This part of the data set asks at which share of Na replaced by Ag the bulk modulus of NaLiSe (half-Heusler) reaches 35.33 GPa, within 1.00 GPa. The answer comes from calculations with PET-OMat-S in UPET 0.3.1. Within this data set, results can only be looked up at 0, 25, 50, 75 and 100 %.

A first run is made at 100 %. It gives 47.87 GPa.
The first run used a setting at one end of the available range, and its value came out too high. Only settings on one side of it remain, so the next run uses 75 %. It gives 40.01 GPa.
The last two runs define a straight line that meets the target at about 60 %. The nearest setting available is 50 %, where the calculation gives 34.64 GPa.
That lies close enough to the target of 35.33 GPa, so no further runs are needed.